# The volume per atom of SiSn (wurtzite) as a function of biaxial strain in the (0001) plane

For SiSn (wurtzite), the volume per atom depends on the biaxial strain in the (0001) plane. We look for the setting that gives 27.54 Å³, within 0.05 Å³, using PBEsol in VASP 6.6.1. The choice is restricted. Runs are possible at 0, +0.75, +1.5 and +2.25 %, and not at values in between.

We start at 0 %. The result is 26.91 Å³.

Here the result is too low. Since stretching a crystal usually gives it more volume, we can tell where to look rather than guess. The next run uses +1.5 %, and it yields 27.54 Å³.

The result lies within the tolerance, so no further runs are needed.